Task: find the pressure at which the lattice parameter a of ZnPbS2 (R-3m) reaches 3.841 Å, within 0.006 Å. Calculations use PET-OMat-S in UPET. The search is confined to 0, 2, 4 and 6 GPa, since runs are possible at these settings only.

Run 1 at 0 GPa: 3.889 Å.

The result so far is too high, and pressure usually shortens the lattice parameters. On that basis the search continues with 2 GPa, which returns 3.845 Å. This agrees with the target within tolerance, which ends the search.